## Finding the right thickness of a film with (11-20) faces for the surface energy of ZrTiN2 (R-3m)

For ZrTiN2 (R-3m), we want a surface energy of 2.556 J/m² (within 0.003 J/m²) and ask which thickness of a film with (11-20) faces gives it. Calculations with PBE in VASP were used to find out. Only the settings 4.7, 6.3, 7.8 and 9.4 Å were possible for the runs.

The run at 4.7 Å comes out at 2.641 J/m². The value from the first run, at the extreme setting, was too high. With only one direction left to go, we moved on to 7.8 Å. This run gave 2.549 J/m².

The runs at 4.7 Å and 7.8 Å enclose the target. At 6.3 Å, between them, the result is 2.556 J/m². That is within the tolerance, so the search stops here.

All of the runs described so far are summarised in the table below, in the order in which they were made.

```
thickness (Å)  surface energy (J/m²)
4.7                            2.641
7.8                            2.549
6.3                            2.556
```